### Screening crystals with the Heusler structure that contain nickel for a target mean nearest-neighbour distance

The task is to find, among 11 crystals with the Heusler structure that contain nickel, a crystal with a mean nearest-neighbour distance of 2.484 Å to within 0.006 Å. Each candidate is calculated in turn with r2SCAN in VASP. Each candidate's mean atomic mass, already known, appears in the table below.

| candidate | mean atomic mass (u) |
|---|---|
| TiZnNi2 | 57.7 |
| HfGaNi2 | 91.4 |
| TiAlNi2 | 48.1 |
| TiInNi2 | 70.0 |
| Al2CoNi | 42.9 |
| Al2NiRh | 53.9 |
| Ni2AuSi | 85.6 |
| TiGaNi2 | 58.7 |
| Lu2NiIr | 150.2 |
| VGaNi2 | 59.5 |
| AlNiCu2 | 53.2 |

Among crystals with the Heusler structure that contain nickel, a higher mean atomic mass has mostly gone with a larger mean nearest-neighbour distance in earlier results, which helped direct the search.

For the first candidate, HfGaNi2, the calculation gives 2.604 Å. This is too high, so a crystal with a lower mean atomic mass comes next: VGaNi2, whose mean atomic mass is 59.5 u. It gives 2.487 Å. That places it within the tolerance, and the search concludes after two runs.